**Locating a wanted minimum direct gap among crystals of space group Imm2**

This entry identifies which of 15 crystals of space group Imm2 has a minimum direct gap of 3.4 eV, within 0.1 eV. It calculates the minimum direct gap for one candidate at a time with r2SCAN in GPAW 26.7.0.

The following table gives the volume per atom of each candidate from earlier calculations.

\begin{tabular}{lr}
\hline
candidate & volume per atom (Å³) \\
\hline
In5As3P2 & 27.23 \\
NaNO2 & 12.99 \\
ZrSi2Ge2C & 19.40 \\
AlIn2P3 & 23.83 \\
SrGe6N8 & 13.64 \\
Ga3AsP2 & 21.29 \\
Al5AsP4 & 21.03 \\
Hf2Al3C2N3 & 10.36 \\
ZrSi2GeO8 & 9.50 \\
AlGa2P2N & 16.88 \\
Sc2GeTe3Se & 27.89 \\
SiGe5 & 22.39 \\
SiGe2 & 21.90 \\
Ga2InAs3 & 24.60 \\
CsRbPdIBr5 & 34.88 \\
\hline
\end{tabular}

The search relies on a trend from earlier results for crystals of space group Imm2: where the volume per atom is larger, the minimum direct gap is mostly smaller.

The search starts with Hf2Al3C2N3, whose minimum direct gap comes out at 0.5 eV.

The result falls short of the target. The search moves to a smaller volume per atom and takes ZrSi2GeO8 (9.50 Å³), which gives 3.4 eV.

This crystal is the one the search looks for, so the search stops here.